Adjusting strain along [100] under uniaxial stress to reach a chosen band gap in HfSnTe2Se2 (C2)

Target: a band gap of 0.95 eV for HfSnTe2Se2 (C2), within 0.01 eV. To get there, the strain along [100] under uniaxial stress is changed and each run is calculated in PySCF 2.15.1 with HSE06. Structures used here were first relaxed at the r2SCAN level. We can set up runs at -1.5, -0.75, 0, +0.75 and +1.5 % and at no other setting.

First run at 0 %: 1.00 eV. Too high so far, and one run does not show which way to go. A second run at +1.5 % gives 1.04 eV. The last two runs, joined by a straight line, put the target near −1.88 %. Next is −1.5 %, the nearest available, with 0.95 eV. This meets the target of 0.95 eV. Search ends.